Using GPAW 26.7.0 with PBEsol, we search for the biaxial strain in the (0001) plane at which BiFeO3 (R3c) has a band gap of 0.78 eV, to within 0.01 eV. Runs can be done at -3, -2, -1 and 0 %, but not at any setting in between or beyond.

The search begins at 0 %, with a result of 0.89 eV.

The value from the first run, taken at one end of the settings, is too high. Settings on one side are all that is left to try. Next comes −1 %, giving 0.87 eV.

We are getting closer but are not there yet. A run further on, at −2 %, gives 0.84 eV.

Still short of the target in the same direction, we continue to −3 %, which gives 0.78 eV.

That meets the target: at −3 % the result is 0.78 eV, after four runs in total.

The following table gathers the runs above, listed in the sequence in which they were performed.

| strain (%) | band gap (eV) |
|---|---|
| 0 | 0.89 |
| −1 | 0.87 |
| −2 | 0.84 |
| −3 | 0.78 |